I looked for the strain along [110] under uniaxial stress at which TaCo6W (P4/mmm) has a density of 12.71 g/cm³, within 0.01 g/cm³. The runs used PET-OMat-S in UPET 0.3.1. Keep in mind that the settings are limited to -3.6, -2.4, -1.2 and 0 %.

I started at 0 %. That gave 12.63 g/cm³.
The value is too low. From physics, stretching a crystal usually lowers its density. So the next run uses −1.2 %. The result is 12.71 g/cm³.
This lies within the tolerance of the target. The search took two runs.